Using LDA in SIESTA 5.4.2, the ionisation energy was computed candidate by candidate to find, among 14 films that contain sulfur, one at 5.753 eV within 0.060 eV. Prior to these calculations, the structures were relaxed with PBE.

For each candidate, the band gap had been obtained in earlier calculations. These values are shown below.

| candidate | crystal structure | film | band gap (eV) |
|---|---|---|---|
| Pb2SeS(11-20) | R-3m | 8.6 Å | 1.172 |
| ZrSO(001) | P2_13 | 8.6 Å | 1.910 |
| Ag2S(100) | Cmcm | 9.2 Å | 1.859 |
| Pb6Te2SeS3(110) | P2/m | 11.5 Å | 0.449 |
| Li3PSe2S2(100) | P-42_1m | 15.4 Å | 1.876 |
| K2TaAgS4(010) | Fddd | 16.9 Å | 1.735 |
| OsS2(001) | Pa-3 | 8.5 Å | 0.421 |
| NaS(11-20) | P6_3/mmc | 6.8 Å | 1.134 |
| Zn2SeS(11-20) | – | 8 Å, S at the surface | 2.278 |
| ZnHg2SeS2(11-20) | P3m1 | 8.3 Å | 1.179 |
| Ag2SO4(001) | Fddd | 6.1 Å | 1.680 |
| SnS2(001) | Fd-3m | 7.9 Å | 0.787 |
| Li3PS4(100) | I-42m | 11.2 Å | 2.081 |
| MgZn4S5(11-20) | R3m | 7.8 Å | 2.819 |

Earlier results for films that contain sulfur showed that those with a larger band gap mostly had a higher ionisation energy. This trend guided the choice of candidates.

First, 5.151 eV was obtained for K2TaAgS4(010).

The value lay below the target, and the search moved to a larger band gap. The candidate Zn2SeS(11-20), with a band gap of 2.278 eV, gave 6.310 eV.

A linear estimate based on the last two results gave a band gap of about 2.017 eV. The candidate Li3PS4(100), with 2.081 eV, was closest and resulted in 5.678 eV.

The interval from 2.081 eV to 2.278 eV in band gap was indicated by the results and the search rule as the location of the wanted crystal. No untried candidate lay within it, so the search was closed. The closest computed value was that of Li3PS4(100), 5.678 eV.